Identifying crystals of two elements with a target effective hole mass

The aim is to identify, from 8 crystals of two elements, a crystal whose effective hole mass equals 1.621 mₑ with a tolerance of 0.040 mₑ. Candidates are calculated one after another with LAK in VASP 6.6.1. Structural relaxation was carried out beforehand at the r2SCAN+D3(BJ) level.

For each candidate, the minimum direct gap is already available from earlier calculations and is reported below.

```
candidate	structure	minimum direct gap (eV)
MoS2	R3m	1.9
SiP	Cmc2_1	1.8
AsI3	R-3	2.5
YCl3	C2/m	5.3
InBr3	C2/m	3.5
WS2	P6_3/mmc	2.0
HgI	I4/mmm	2.2
GeBr4	P-43m	3.0
```

For crystals of two elements, earlier data suggest that the effective hole mass is mostly larger where the minimum direct gap is larger, which is used to direct the search. The search starts with HgI, yielding 0.611 mₑ. The result is below the target, so InBr3, with a larger minimum direct gap of 3.5 eV, is calculated next and gives 1.585 mₑ. Agreement with 1.621 mₑ is achieved within the tolerance, identifying this crystal as the one sought.